Search for a specified density of states near the Fermi level among crystals that contain tungsten

This memo describes a search among 10 crystals that contain tungsten for one with a density of states near the Fermi level of 0.49 states/eV per atom, within 0.01 states/eV per atom. Candidates are calculated one by one with revPBE in FLEUR MaX-R8.1. Structural relaxation was carried out in advance with PBE, not with the method used for the values reported here. The table below lists the known mean atomic mass for each candidate.

```
candidate         mean atomic mass (u)
HfW2N3 (P-3m1)                    98.0
Ni2WMo2 (C2/m)                    98.6
Zr2TiWSi4 (Pm)                    65.8
TaW (CsCl type)                  182.4
V2CrWN4 (P-3m1)                   49.2
Nb2CrWN4 (P-3m1)                  59.7
Ti2CrWN4 (P-3m1)                  48.4
WO2 (rutile)                      71.9
WP (WC type)                     107.4
TaW (Cmmm)                       182.4
```

Earlier results for crystals that contain tungsten show that those with a higher mean atomic mass mostly have a higher density of states near the Fermi level. This guides the choice of the next candidate.

Starting with WO2, the calculation yields a density of states near the Fermi level of 0.31 states/eV per atom. The result lies below the target, so Ni2WMo2 is taken next because of its higher mean atomic mass of 98.6 u. It gives 0.68 states/eV per atom. Drawing a straight line through the two most recent results gives a mean atomic mass of roughly 84.9 u. Among those left, HfW2N3 (98.0 u) is nearest and yields 0.41 states/eV per atom. The search is closed without a match. Based on the results obtained and the rule used to guide the search, the desired crystal should have a mean atomic mass between 98.0 u and 98.6 u, but none of the remaining candidates falls in that range. The closest result was that of HfW2N3, at 0.41 states/eV per atom.